Screening crystals that contain zinc for a target maximum zone-centre phonon frequency without LO shift

Which of 15 crystals that contain zinc has a maximum zone-centre phonon frequency without LO shift of 691 cm⁻¹, within 20 cm⁻¹? We calculate the maximum zone-centre phonon frequency without LO shift one candidate at a time with r2SCAN in the unnamed plane-wave code. Earlier calculations give the volume per atom of each candidate:

```
candidate        structure  volume per atom (Å³)
ZnCu2PbSe4           I-42m                 23.92
ZnCdTeSe               R3m                 28.73
ZnSnAs2              P-4m2                 25.25
ZnCdHgSe3             Imm2                 26.89
HfZn2          cubic Laves                 16.09
Zn3TeS2              I-4m2                 22.34
Zn5Hg2Te6S             R3m                 29.11
Ca2ZnWO6              I4/m                 11.71
Zn3Cd2SeS4             R3m                 22.45
ZnAu2GeTe2Se2           P1                 27.54
ZnAlGaSe4              I-4                 24.21
La2ZnSiO6              R-3                 11.25
Ca2ZnN2             I4/mmm                 15.95
ZnAg                P4/mmm                 15.49
Zn2HgTe3            P6_3mc                 30.80
```

The choice is guided by earlier results for crystals that contain zinc: those with a larger volume per atom mostly have a lower maximum zone-centre phonon frequency without LO shift.

Zn3TeS2 is tried first, with a maximum zone-centre phonon frequency without LO shift of 306 cm⁻¹. This is too low, so a crystal with a smaller volume per atom follows: La2ZnSiO6 (11.25 Å³), giving 761 cm⁻¹. Joining the last two results by a straight line gives a volume per atom of about 12.96 Å³ for the target. Ca2ZnWO6, with 11.71 Å³, is nearest and gives 860 cm⁻¹. Against the rule of thumb, the value for Ca2ZnWO6 moved away from the target. The volume per atom is therefore only a partial guide, and the search proceeds. To lower the result, the next candidate has a larger volume per atom: Ca2ZnN2 at 15.95 Å³, yielding 688 cm⁻¹. With this result, the crystal matching 691 cm⁻¹ is found.